This section determines which pressure brings the lattice parameter a of CaTi2O5 (Pmmn) to 3.735 Å within 0.006 Å, using PBE in GPAW. Calculations are available only at 0, 5, 10 and 15 GPa.

A first calculation at 0 GPa yields 3.615 Å. A value that is too low at the extreme setting of the range leaves only one direction open. The search continued with 10 GPa and obtained 3.655 Å. This moved toward the target without reaching it. Continuing in the same direction to 15 GPa gives 3.733 Å. The result is close enough to 3.735 Å to lie within the tolerance, so the search stops here.